Tuning the volume per atom of Cs3TaO8 (I-42m) by biaxial strain in the (110) plane

The question is at which biaxial strain in the (110) plane the volume per atom of Cs3TaO8 (I-42m) reaches 18.87 Å³, within 0.05 Å³. I answer it with r2SCAN calculations in VASP. My runs are limited to -1.5, 0, +1.5 and +3 %.

At 0 % the result is 19.13 Å³. It is known that stretching a crystal usually gives it more volume. The value I have is too high, so I stepped to −1.5 % on the appropriate side and obtained 18.84 Å³. This is close enough to the target of 18.87 Å³, and the search ends after two runs. By interpolation, the setting for exactly 18.87 Å³ is close to −1.34 %.